At which thickness of a film with (100) faces does the electron affinity of SiO2 (rutile) come to 4.241 eV, within 0.010 eV? This is determined with PBEsol in Quantum ESPRESSO 7.5. Calculations are available for 6.3, 10.5, 14.7 and 18.9 Å only.

The first calculation, at 14.7 Å, results in 4.029 eV. Too low a value is obtained, so a second run is made at 6.3 Å to establish the direction. The result is 4.236 eV. This is within the tolerance, and the search is ended.